I tried to identify which of 9 crystals with the cubic Laves structure has a longitudinal speed of sound matching 5.07 km/s within 0.06 km/s. For this I ran PBEsol calculations in VASP, one candidate at a time.

For each candidate, the volume per atom is known from earlier calculations, as shown in the following table.

```
candidate  volume per atom (Å³)
SrAl2                      23.0
TiNi2                      12.1
V2W                        13.8
YPt2                       18.2
CaIr2                      17.5
ZrCr2                      14.6
ScPt2                      17.1
ScNi2                      13.2
LaPt2                      19.3
```

Earlier results for crystals with the cubic Laves structure show that those with a larger volume per atom mostly have a lower longitudinal speed of sound. I used this to guide my choice.

I started with ZrCr2, which gave 6.01 km/s.

To bring the result down, I went to YPt2, which has a larger volume per atom (18.2 Å³). Its result was 4.55 km/s.

From a linear estimate based on the last two results, the target should lie near a volume per atom of 16.9 Å³. The closest remaining candidate was ScPt2, at 17.1 Å³, which gave 4.81 km/s.

In the end, the search gave no crystal in the range I needed. My results and the search rule placed the wanted volume per atom between 14.6 Å³ and 17.1 Å³, and none of the candidates still open to me has a value there. The nearest result I obtained belongs to ScPt2, with 4.81 km/s.